**Share of Ge replaced by Si as a control parameter for the longitudinal speed of sound of NdMn6Ge6 (P6/mmm)**

At which share of Ge replaced by Si does NdMn6Ge6 (P6/mmm) reach a longitudinal speed of sound of 5.37 km/s, within 0.04 km/s? We determine this by MACE-MPA-0 calculations with MACE. Each run must use one of the settings 16.7, 50, 83.3 and 100 %. Other settings are not available.

At 50 %, the first calculation gives 5.75 km/s. That is too high. With one run we cannot tell which way to go, so a second run is made at 83.3 %. It gives 5.83 km/s. The last step went the wrong way. We turn around and try 16.7 %, on the other side. It gives 5.36 km/s. That is close enough to the target, and no further run is needed. Between the runs, an interpolation puts the exact target of 5.37 km/s near 17.6 %.